For LiCl (rock salt), we seek the share of Li replaced by Na at which the volume per atom equals 20.3 Å³ within 0.3 Å³, using PBE calculations in Quantum ESPRESSO 7.5. For reference, the available settings are 0, 25, 50, 75 and 100 %, and no others.

A first run is made at 75 %. The result is 21.9 Å³. Since the result is too high and the direction is not yet known, the next run is at 50 %. It yields 20.4 Å³. With this, the target of 20.3 Å³ is reached within the tolerance, and no further runs are needed.